To find the pressure for which the width of the top valence band of ZnTe (zinc blende) equals 3.8 eV within 0.1 eV, we run a series of PBEsol calculations in the unnamed plane-wave code. Runs can be carried out at -2, -1, 0, 0.9, 2.1, 4.5, 9, 15, 22.5 and 30 GPa but not in between or beyond these settings.

Our first run is at 0 GPa and gives 2.7 eV.

Since the result is too low and the direction is not yet known, a second run at -2 GPa is needed. It yields 2.5 eV.

From a linear estimate based on the last two runs, the target lies at about 11.00 GPa. Running at 9 GPa, the nearest available setting, yields 3.4 eV.

A linear estimate through the two most recent results points to about 13.89 GPa. At 15 GPa, the nearest setting available, we get 3.8 eV.

That is within the tolerance, so the search stops here.